## Selecting from crystals of space group Cmcm by band gap

This section searches 9 crystals of space group Cmcm for a band gap of 5.374 eV, with a tolerance of 0.600 eV. We compute the band gap of one candidate after another with DD-RSH-CAM in VASP 6.6.1. All structures enter these calculations after a prior relaxation with HSE06.

Each candidate comes with a known mean atomic mass, listed here.

```
candidate  mean atomic mass (u)
NaBF4                     18.30
MgSnO3                    38.20
InCl                      75.13
InI                      120.86
MgSiO3                    20.08
MgGeO3                    28.99
LiBF4                     15.62
InBr                      97.36
AgBF4                     32.45
```

The choice of the next candidate follows a trend seen in earlier results for crystals of space group Cmcm: a higher mean atomic mass mostly comes with a smaller band gap.

For AgBF4, our first candidate, the calculation yields 9.847 eV.

Since the result exceeds the target, the next candidate has a higher mean atomic mass. We take InCl (75.13 u) and find 2.392 eV.

We are below the target and move to MgSnO3, whose mean atomic mass of 38.20 u is lower. This gives 5.151 eV.

Here the result agrees with the target of 5.374 eV, which identifies this crystal as the one sought.